Which of 10 crystals of three elements has an entropy at 298 K of 42 J/(K·mol of atoms) within 1 J/(K·mol of atoms)? To answer this, candidates were calculated one after another using PET-OMAD-S as implemented in UPET. The following table lists, for each candidate, the mean nearest-neighbour distance established in earlier calculations.

| candidate | mean nearest-neighbour distance (Å) |
|---|---|
| LiNbO3 (R3c) | 1.92 |
| TiTa3C4 (Pm-3m) | 2.20 |
| Cs3RbBr4 (Pm-3m) | 3.56 |
| Lu2YB6 (R-3m) | 2.10 |
| AlIn2N3 (P3m1) | 2.03 |
| CsBiS2 (R-3m) | 2.99 |
| RbScSe2 (R-3m) | 2.88 |
| ZnGa2Te4 (I-4) | 2.64 |
| AlGa2N3 (I-4m2) | 1.92 |
| Cs2HgO2 (I4/mmm) | 2.31 |

The choice of the next candidate draws on earlier results for crystals of three elements, in which a larger mean nearest-neighbour distance was mostly accompanied by a higher entropy at 298 K. The calculation for Cs3RbBr4, the first candidate, gives 58 J/(K·mol of atoms). This is too high, so a crystal with a smaller mean nearest-neighbour distance was chosen next: CsBiS2, with a mean nearest-neighbour distance of 2.99 Å. It gives 43 J/(K·mol of atoms). This is the crystal sought, identified after two runs.